## Tuning the biaxial strain in the (001) plane to reach a chosen volume per atom in Cd2SeS (P-4m2)

The goal is a volume per atom of 25.26 Å³ for Cd2SeS (P-4m2), within 0.10 Å³. We look for the biaxial strain in the (001) plane that gives it. The runs use Stillinger-Weber in LAMMPS. Nothing between the listed points is computed. The available settings are -3, -1.5, 0, +1.5 and +3 %.

The search begins at 0 %, which gives 26.23 Å³.

The value came out too high. What we know is that stretching a crystal usually gives it more volume. So −3 % is the sensible next step. It gives 25.25 Å³.

That is close enough to the target. The search took two runs.

Interpolating between the runs, exactly 25.26 Å³ would come at about −2.97 %.